# Which of the crystals of space group C2 that contain oxygen has the wanted net spin moment per atom

Which of 11 crystals of space group C2 that contain oxygen has a net spin moment per atom of 0.58 μB, within 0.01 μB? The net spin moment per atom is calculated for one candidate at a time. The calculations use PBEsol in VASP 6.6.1.

The volume per atom of every candidate is known from earlier calculations. Here they are.

| candidate | volume per atom (Å³) |
|---|---|
| HfV2O6 | 20.2 |
| Li7Mn4CoO12 | 8.3 |
| ZrTiFe2Pb2Bi2O12 | 13.6 |
| KCrAs2O7 | 17.7 |
| CsLiMn3O6 | 12.8 |
| YTiTa2O8 | 11.2 |
| FeCuP2O7 | 10.8 |
| Li7Mn4IrO12 | 8.6 |
| Ni4WMo3O16 | 10.3 |
| RbLiMn3O6 | 12.2 |
| KLiMn3O6 | 11.6 |

Among crystals of space group C2 that contain oxygen, a larger volume per atom mostly goes with a smaller net spin moment per atom. Earlier results show this. We use it to pick the next candidate. The search begins with YTiTa2O8. The net spin moment per atom is 0.08 μB. That is too low. So the next crystal should have a smaller volume per atom. The choice is Li7Mn4IrO12, with a volume per atom of 8.6 Å³. It gives 0.58 μB. This crystal meets the target of 0.58 μB. The search is complete.